This section searches 9 crystals that contain carbon for one with a minimum direct gap of 1.516 eV, to within 0.100 eV. Candidates are calculated one at a time with PW91 in PySCF 2.15.1. All structures entering these calculations had previously been relaxed with PBE. The mean atomic mass of every candidate is already known and is listed in the following table.

\begin{tabular}{lrr}
\hline
candidate & structure & mean atomic mass (u) \\
\hline
SnC & zinc blende & 65 \\
SiC & P3m1 & 20 \\
Rb2PdC2 & P-3m1 & 60 \\
SnC3 & P-4m2 & 39 \\
SiGePb2C4 & P3m1 & 70 \\
Si4SnC5 & P3m1 & 29 \\
SnC & P6\_3mc & 65 \\
SiC & P6\_3mc & 20 \\
GeC & zinc blende & 42 \\
\hline
\end{tabular}

Among crystals that contain carbon, earlier results show that those with a higher mean atomic mass mostly have a smaller minimum direct gap. This trend guided the choice of candidates.

For Si4SnC5, the first candidate, the minimum direct gap is 2.584 eV. The value exceeds the target, and the search therefore moves to a higher mean atomic mass. For GeC, with a mean atomic mass of 42 u, the result is 3.762 eV. The result for GeC moved away from the target, contrary to the rule of thumb, which shows that the mean atomic mass is not the only factor. The search nevertheless continues. With the result too high, SiGePb2C4 is chosen next for its higher mean atomic mass of 70 u. It gives 0.741 eV. As this is below the target, the next candidate is Rb2PdC2, whose mean atomic mass of 60 u is lower. Its calculation yields 1.540 eV. The result agrees with the target of 1.516 eV within the tolerance, and the search among the crystals ends here.